# Protocol: setting the volume per atom of MnFe2Ni7Pt2 (Pmmm) through the strain along [001] under uniaxial stress

We look for the strain along [001] under uniaxial stress that brings the volume per atom of MnFe2Ni7Pt2 (Pmmm) to 12.06 Å³ within 0.01 Å³, calculating with PET-OMat-S in UPET. Within this protocol, a run can be made at each of -1, 0, +1 and +2 %, and at no setting outside this list.

A first calculation at 0 % returns 12.03 Å³. The value so far is too low. Since stretching a crystal usually gives it more volume, the next run moves to +2 %, which gives 12.10 Å³. A straight line through the last two runs reaches the target at about +0.9 %. The nearest available setting is +1 %, which gives 12.06 Å³. With this the target of 12.06 Å³ is met within the tolerance, and the search is complete.